In this section I look among 11 crystals of three elements for one whose minimum direct gap is 4.3 eV, to within 0.1 eV. Each candidate was calculated in turn with PBEsol, using VASP. The table below gives the volume per atom for each candidate, as obtained in earlier calculations.

| candidate | structure | volume per atom (Å³) |
|---|---|---|
| ZrCO4 | I4_1/amd | 9.3 |
| GaIn4P5 | I-4 | 24.2 |
| HfPdGe | half-Heusler | 18.5 |
| BaZr2O5 | C2/m | 15.1 |
| Li5SbO | F-43m | 16.3 |
| BaBe3O4 | P-62c | 10.8 |
| MgZn3Te4 | P3m1 | 29.2 |
| MgCd3Te4 | Cm | 34.0 |
| YCuO2 | P6_3/mmc | 15.1 |
| AlGa5P6 | Pm | 20.2 |
| SrTiO3 | P2_1/m | 16.2 |

In earlier results for crystals of three elements, the volume per atom and the minimum direct gap have mostly moved in opposite directions, a larger volume per atom going with a smaller minimum direct gap. I follow this trend in picking the next candidate. The first candidate is SrTiO3, with a minimum direct gap of 4.1 eV. The result is below the target. Moving to a smaller volume per atom, I took BaZr2O5, at 15.1 Å³, which gives 3.3 eV. Contrary to expectation, BaZr2O5 moves the result away from the target. The volume per atom is thus only a partial guide, but I keep to the search. As the value is too low, I went on to ZrCO4, whose volume per atom of 9.3 Å³ is smaller. The calculation gives 4.5 eV. On a linear estimate, the target corresponds to a volume per atom of about 10.3 Å³. Among the candidates not yet tried, BaBe3O4 is closest with 10.8 Å³. Its result is 4.3 eV. I stop here, since this crystal meets the target of 4.3 eV.